Calculations with r2SCAN in VASP serve to establish the strain along [010] under uniaxial stress at which TaNbAsP (Imm2) attains a volume per atom of 16.676 Å³, within 0.006 Å³. The available runs are restricted to the settings -0.8, 0, +0.8 and +1.6 %.

A first calculation at 0 % gives 16.636 Å³. As the current value is too low and stretching a crystal usually gives it more volume, the search moves to +1.6 %. The result there is 16.717 Å³. From the last two runs, a linear estimate puts the target at approximately +0.79 %. The next run is therefore at +0.8 %, the nearest setting available, and gives 16.677 Å³. This lies within the tolerance, and the search is complete after three runs.

For reference, the complete sequence of runs is tabulated below.

```
strain (%)  volume per atom (Å³)
0                         16.636
1.6                       16.717
0.8                       16.677
```